At which pressure does the mean nearest-neighbour distance of Ti3TaSi4 (Pmmm) reach 2.569 Å, within 0.001 Å? This is answered here by calculations with PET-MAD-S 1.6 in UPET. For this question, results exist at 0, 1.5, 3 and 4.5 GPa only.

The first run, at 0 GPa, gives 2.587 Å. Because pressure usually brings the atoms closer together, a result that is too high tells us which side to search on. The next run uses 1.5 GPa and gives 2.581 Å. The last two results, joined by a straight line, reach the target at about 4.5 GPa. Taking the nearest available setting, 4.5 GPa, gives 2.569 Å. Since this lies within the tolerance, the search is finished.